# What biaxial strain in the (001) plane gives YSc6InN8 (C2/m) the volume per atom we want?

The question here is which biaxial strain in the (001) plane brings the volume per atom of YSc6InN8 (C2/m) to 12.586 Å³, within 0.020 Å³. We answer it with SevenNet-0 calculations in SevenNet 0.13.0. The choice is limited to the settings that can actually be calculated, namely 0, +1, +2 and +3 %.

We start at +2 % and get 12.421 Å³.

Physics gives a clear hint here, since stretching a crystal usually gives it more volume. As the value so far is too low, the next step is +3 %, which yields 12.580 Å³.

This is close enough to the target of 12.586 Å³, and the search stops.